Our goal is a crystal with an electron affinity of 2.2 eV, within 0.1 eV, among 8 films that contain iodine. With HSE06@PBE in GPAW, we calculate one candidate at a time until we find one. Before these calculations, all structures were relaxed with a different method, r2SCAN. The following table shows the band gap for each candidate, as obtained in earlier calculations.

| candidate | crystal structure | film | band gap (eV) |
|---|---|---|---|
| InI(001) | Cmcm | 9.3 Å | 2.332 |
| BiSI(010) | Pnma | 4.2 Å | 3.025 |
| BiSeI(010) | Pnma | 4.2 Å | 2.851 |
| CsI3(001) | Pnma | 5.2 Å | 2.989 |
| Rb2PtI6(111) | Fm-3m | 6.4 Å | 1.708 |
| KIO3(11-20) | R3m | 9.2 Å | 4.351 |
| Cs2IBr(110) | P4/mmm | 9.3 Å | 4.501 |
| RbAuI3(100) | C2/m | 5.9 Å | 1.371 |

The choice of candidates is guided by earlier results for films that contain iodine, in which a larger band gap mostly comes with a smaller electron affinity.

The calculation for BiSeI(010), our first candidate, yields 3.8 eV. Too high. A crystal with a larger band gap should bring us closer, so we try Cs2IBr(110) with 4.501 eV, which gives 1.3 eV. A straight line through the last two results puts the target at a band gap of about 3.907 eV. Of the candidates left, KIO3(11-20) is closest, at 4.351 eV. It gives 2.6 eV. At this point the search comes to an end without finding the crystal it was meant to find. What we have learned so far, together with the guiding rule, narrows the expected band gap to the range from 4.351 eV to 4.501 eV, but no candidate left untried has a value in that range. Of all the crystals computed, KIO3(11-20) came closest, with 2.6 eV.